## Finding the biaxial strain in its plane at which Zr2Se3S (single layer) reaches the wanted minimum direct gap

My goal was a minimum direct gap of 0.60 eV for Zr2Se3S (single layer), within 0.04 eV, by adjusting the biaxial strain in its plane. I did the calculations in GPAW 26.7.0 at the MS2 level. I can't choose the setting freely. The runs can be done at -3, -1.5, 0, +1.5 and +3 % and at no other values.

The first calculation was at 0 %. It came out at 0.89 eV.

That is too high, and from one run I couldn't tell which way to go, so I tried -1.5 % next. It gave 0.68 eV.

The last step went the right way but not far enough, so I went on to -3 %. It gave 0.46 eV.

I could not find a setting within the tolerance. The target, 0.60 eV, lies between what I got for -3 % and for -1.5 %, which are next to each other in the list. -1.5 % is closer, with 0.68 eV, and linear interpolation suggests the target would be reached near -2.0 %.